### Searching point defects in crystals that contain bismuth for a chosen maximum gap near the Fermi level

The task is to find which of 11 point defects in crystals that contain bismuth comes to a maximum gap near the Fermi level of 1.01 eV, allowing 0.04 eV. The candidates are calculated with PBEsol in VASP, one at a time.

For each candidate, the distance to the site's neighbours has been calculated before, and the values are given in the table below.

```
candidate     crystal structure                             defect  mean distance to neighbours (Å)
BaMg2Bi2                  P-3m1                           16.7% Sn                            2.896
LaBiO3                      R3c         Ge-doped, cell of 30 atoms                            2.209
BiSbTe2S                      –                    7.14% As, sheet                            2.714
YBi2ClO4                 P4/mmm                             25% Cd                            2.172
NbSi2BiO8                 I-4m2          F-doped, cell of 36 atoms                            1.674
AlFeBi2O6                    R3         Ti-doped, cell of 40 atoms                            2.035
Bi2Sb2Te3Se3                  –  Cl-doped, sheet, cell of 20 atoms                            3.163
Al4Bi2O9                   Pbam          N-doped, cell of 30 atoms                            1.837
InBiO3                      R32                             25% Zn                            2.192
CaMg2Bi2                  P-3m1         Sb-doped, cell of 30 atoms                            3.038
BiSbTe3                       –  Se-doped, sheet, cell of 20 atoms                            2.840
```

For point defects in crystals that contain bismuth, previous calculations suggest that a larger distance to the site's neighbours usually goes together with a smaller value of the maximum gap near the Fermi level. The search made use of this trend.

1. InBiO3 with 25% Zn is calculated first, with a result of 1.87 eV.
2. This is too high, so the next candidate has a larger distance to the site's neighbours: Cl-doped Bi2Sb2Te3Se3, with 3.163 Å. It gives 0.29 eV.
3. A straight line through the two latest results points to a distance to the site's neighbours near 2.721 Å. The remaining candidate closest to this is BiSbTe2S with 7.14% As (2.714 Å). The calculation yields 0.71 eV.
4. This is too low, so the next candidate has a smaller distance to the site's neighbours: Ge-doped LaBiO3, with 2.209 Å. It gives 1.59 eV.

Since no untried candidate has a distance to the site's neighbours between 2.209 Å and 2.714 Å, which is where the results and the search rule place the wanted crystal, the search ends without a result. BiSbTe2S with 7.14% As came closest, with 0.71 eV.